## Exercise: choosing from crystals that contain silver by elastic constant C13

We searched among 10 crystals that contain silver for one with an elastic constant C13 of 20.9 GPa, within 2.0 GPa, calculating the elastic constant C13 of one candidate at a time with MACE-MPA-0 in MACE 0.3.16.

Each candidate's formation energy had been calculated earlier. The values were as follows.

| candidate | formation energy (eV/atom) |
|---|---|
| CoAg (P-3m1) | 0.28 |
| CoAgAs4 (R-3m) | 0.09 |
| Ag2WSnS6 (R3) | −0.17 |
| ScAgS2 (I-42d) | −1.11 |
| CuAgIBr (R3m) | −0.39 |
| Cu3Ag3Sn2 (R-3m) | 0.07 |
| Cd2AgAuSb2 (R3m) | −0.06 |
| AlCoAg (I4mm) | −0.08 |
| ScAgPBr (R3m) | −0.98 |
| Co3Ag3Sn2 (R3m) | 0.25 |

Earlier data on crystals that contain silver showed a higher formation energy mostly paired with a higher elastic constant C13. The next candidate was chosen with this in mind. Starting with CoAg, we found an elastic constant C13 of 69.6 GPa. Since the last result was too high, a candidate with a lower formation energy was taken. For CuAgIBr (−0.39 eV/atom), 27.8 GPa was obtained. The last value exceeded the target, so ScAgPBr, with its lower formation energy of −0.98 eV/atom, was calculated next, giving −3.1 GPa. The search was closed after three runs. Based on what had been computed and on the rule that steered the choice of candidates, a formation energy between −0.98 eV/atom and −0.39 eV/atom was expected for the wanted crystal. No untried candidate fell between those bounds. The result nearest to the goal was 27.8 GPa, obtained for CuAgIBr.